Among 11 crystals of three elements, one with a maximum zone-centre phonon frequency without LO shift of 228.05 cm⁻¹ (tolerance 30.00 cm⁻¹) is sought. Candidates are calculated one after the other with PBE in GPAW 26.7.0. The following table lists the bulk modulus of each candidate, taken from earlier calculations.

```json
[
  {"candidate": "Al6CuPt2", "structure": "P-3m1", "bulk modulus (GPa)": 114.3},
  {"candidate": "Zn2TeS", "structure": "R3m", "bulk modulus (GPa)": 51.9},
  {"candidate": "CaMgH4", "structure": "P2_1/m", "bulk modulus (GPa)": 40.6},
  {"candidate": "ZrPtSi", "structure": "half-Heusler", "bulk modulus (GPa)": 154.7},
  {"candidate": "YIn2N3", "structure": "Immm", "bulk modulus (GPa)": 156.9},
  {"candidate": "Ga3SbAs2", "structure": "I-4m2", "bulk modulus (GPa)": 55.8},
  {"candidate": "CuAgBr2", "structure": "R3m", "bulk modulus (GPa)": 33.2},
  {"candidate": "NbAlC2", "structure": "P6_3mc", "bulk modulus (GPa)": 159.0},
  {"candidate": "Ti2AlGa", "structure": "Pmmm", "bulk modulus (GPa)": 118.4},
  {"candidate": "CsInI2", "structure": "P-3m1", "bulk modulus (GPa)": 10.8},
  {"candidate": "Si3GeC2", "structure": "I-4m2", "bulk modulus (GPa)": 146.8}
]
```

Earlier results for crystals of three elements show that those with a higher bulk modulus mostly have a higher maximum zone-centre phonon frequency without LO shift. This guides the choice of the next candidate.

Starting with Ti2AlGa, we obtain a maximum zone-centre phonon frequency without LO shift of 309.29 cm⁻¹.

This is too high, so a crystal with a lower bulk modulus is next: Al6CuPt2, whose bulk modulus is 114.3 GPa. It gives 289.57 cm⁻¹.

The result lies above the target. We therefore move to a lower bulk modulus and calculate Ga3SbAs2 (55.8 GPa), which yields 242.54 cm⁻¹.

This crystal is the one sought, and the search ends with three runs in total.